This search aimed to find, among 12 single layers, one whose ionisation energy came within 0.100 eV of 10.031 eV. Each candidate was calculated in turn with HSE06@PBE using GPAW. Before these calculations, the structures had been relaxed using r2SCAN+D3(BJ).

Values of the band gap for all candidates came from earlier calculations and are shown below.

| candidate | band gap (eV) |
|---|---|
| ZrHf2Se6 | 1.401 |
| SnO2 | 4.423 |
| SiS2 | 2.792 |
| ZrHf4Se10 | 1.401 |
| PtSnSe2S2 | 2.024 |
| ZrSn2S6 | 1.941 |
| SnSe2 | 1.460 |
| SnS2 | 2.435 |
| HfPt2S6 | 2.416 |
| ZrMo2O8 | 5.100 |
| Cd2I3Cl | 3.131 |
| WMo3S8 | 2.282 |

For single layers, a larger band gap had mostly coincided with a higher ionisation energy in earlier results, so candidates were selected with this in mind.

The first candidate was SnS2, whose ionisation energy came out as 7.342 eV. As the result lay below the target, ZrMo2O8 was taken next for its larger band gap of 5.100 eV, and it gave 9.988 eV. This crystal met the target within the tolerance, which concluded the search after two runs.